Search for a prescribed formation energy among crystals that contain indium

Among 12 crystals that contain indium, we seek one with a formation energy of -0.5383 eV/atom ± 0.0900 eV/atom, computing candidates in turn with PBEsol using VASP 6.6.1. Already known for all candidates is the mean atomic mass, shown below.

| candidate | mean atomic mass (u) |
|---|---|
| Nb2GaInO8 (P2) | 42 |
| Ga4InAs4P (I-4) | 72 |
| GaIn4As5 (Cm) | 90 |
| Sc3Al2InN6 (Amm2) | 32 |
| YIn2N3 (C2/c) | 60 |
| Na2InAgO2 (I4mm) | 50 |
| LaIn2SbO6 (P-3m1) | 59 |
| Sc2InBiO6 (Cm) | 51 |
| InWN2 (P6_3/mmc) | 82 |
| AlGaIn4As6 (Cm) | 84 |
| GaIn3Sb3P (Pmm2) | 101 |
| Ti6AlInC2 (Pmma) | 45 |

Earlier results for crystals that contain indium show that a higher mean atomic mass mostly goes with a higher formation energy, which guides the choice.

Nb2GaInO8 is tried first, with a formation energy of -2.3839 eV/atom.

The result falls short of the target. Next is AlGaIn4As6, with a higher mean atomic mass of 84 u, which yields -0.2464 eV/atom.

Joining the last two results by a straight line gives a mean atomic mass of about 78 u for the target. InWN2, with 82 u, is nearest and gives -0.1412 eV/atom.

Against the rule of thumb, the value for InWN2 moved away from the target. The mean atomic mass is therefore only a partial guide, and the search proceeds. To lower the result, the next candidate has a lower mean atomic mass: YIn2N3 at 60 u, yielding -0.5441 eV/atom.

With this result, the crystal matching -0.5383 eV/atom is found.